We want the pressure at which the lattice parameter c of MgO (wurtzite) reaches 4.1586 Å, within 0.0050 Å, and we find it with PBEsol calculations in Quantum ESPRESSO. The runs are limited to 0, 1.5, 3, 4.5 and 6 GPa, and nothing in between.

We begin with 0 GPa, which gives 5.0243 Å. Right now we are too high. Here the physics helps: pressure usually shortens the lattice parameters. That points us to 1.5 GPa, which gives 4.1820 Å. That step goes the right way but not far enough, so we push on to 3 GPa, which gives 4.1692 Å. A straight line through our last two results says about 4.2 GPa. We pick 4.5 GPa, the setting nearest to it, and get 4.1562 Å. That falls inside the tolerance around the target, and we are done after four runs.